## Screening of films with (11-20) faces for a wanted ionisation energy

Which of 11 films with (11-20) faces has an ionisation energy of 5.91 eV, within 0.05 eV, is determined with LDA in VASP, the ionisation energy being calculated for one candidate at a time.

Values of the band gap, obtained in earlier calculations, are given for each candidate in the following table.

| candidate | crystal structure | film | band gap (eV) |
|---|---|---|---|
| SiGe2Sn(11-20) | P3m1 | 8.2 Å, H-capped | 1.15 |
| CdHgSeS(11-20) | P3m1 | 6.3 Å | 1.46 |
| Hg2TeSe(11-20) | P3m1 | 6.6 Å | 1.00 |
| ScInCu2O4(11-20) | P-3m1 | 4.8 Å | 0.51 |
| RbLiO(11-20) | P6_3/mmc | 5.1 Å | 1.19 |
| In2SbP(11-20) | P3m1 | 8.7 Å | 1.07 |
| AlB3As2P2(11-20) | R3m | 6.8 Å | 0.51 |
| MgZn2O3(11-20) | P3m1 | 4.8 Å | 1.92 |
| AlInAsP(11-20) | R3m | 8.1 Å | 1.21 |
| LiZnSb(11-20) | P6_3mc | 6.5 Å | 0.26 |
| GaBP2(11-20) | R3m | 3.5 Å | 1.48 |

Earlier results for films with (11-20) faces indicate that a larger band gap mostly comes with a higher ionisation energy, and the candidates are chosen with this in mind. As the first candidate, ScInCu2O4(11-20) is calculated, and its ionisation energy comes out as 4.62 eV. The result falls short of the target, and a candidate with a larger band gap is therefore chosen, namely AlInAsP(11-20) (1.21 eV). It yields 5.51 eV. From a linear estimate through the last two results, the target corresponds to a band gap of about 1.52 eV. The closest remaining candidate is GaBP2(11-20), with 1.48 eV, which yields 5.84 eV. Too low a value is obtained, so the search moves to a larger band gap. For MgZn2O3(11-20), with 1.92 eV, the result is 5.92 eV. This crystal matches the target of 5.91 eV, and the search is stopped.